Matching a target electron affinity across films that contain aluminium

Among 13 films that contain aluminium, we look for an electron affinity of 2.42 eV, within 0.07 eV. One candidate at a time, PBEsol+D3(BJ) calculations in GPAW give the electron affinity. The crystal structures used here are relaxed beforehand with r2SCAN. The following table gives the band gap of the candidates, taken from earlier calculations.

```
candidate           crystal structure    film  band gap (eV)
AlGa2As2P(010)                     Cm   5.9 Å            0.3
AlGaInN3(001)                    P2_1   9.8 Å            1.6
AlBN2(11-20)                     P3m1   8.6 Å            2.8
AlIn2P3(010)                       Cc  10.5 Å            1.4
Al3As2P(100)                    I-4m2  10.0 Å            0.8
AlInSbP(11-20)                    R3m   4.3 Å            1.7
Al2GaAs2P(11-20)                 P3m1   7.9 Å            1.1
Al4GaP5(100)                     Imm2   7.8 Å            1.4
Al2O3(001)                       C2/m  10.9 Å            2.9
Al2InP3(11-20)                   P3m1   8.0 Å            1.4
AlGaInAs3(10-10)               P6_3mc  10.6 Å            0.8
Al3GaIn2As3P3(010)                 Cm  12.1 Å            1.1
AlN(10-10)                   P6_3/mmc  11.4 Å            1.9
```

We choose candidates using a trend from earlier results for films that contain aluminium: where the band gap is larger, the electron affinity is mostly smaller.

The first candidate is AlN(10-10), and its electron affinity comes out as 2.79 eV. This is too high, so we move to a crystal with a larger band gap: AlBN2(11-20), with 2.8 eV. It gives 2.40 eV. AlBN2(11-20) meets the target with 2.40 eV, after two runs.